## Dependence of the band gap of Si3SnO8 (Pmm2) on strain along [001] under uniaxial stress

Aim: to find the strain along [001] under uniaxial stress at which the band gap of Si3SnO8 (Pmm2) reaches 3.19 eV, within 0.02 eV. Method: PBE calculations in VASP. Calculations can be carried out at the following settings only: -2, -1, 0, +1 and +2 %.

Starting at 0 %, the calculation yields 3.07 eV. The value falls short of the target, and one run does not show which way to go, so +2 % is tried next. It gives 2.87 eV. A straight line through the last two runs reaches the target at about -1.2 %. The nearest available setting is -1 %, which gives 3.18 eV. The value is within the tolerance, which ends the search after three runs.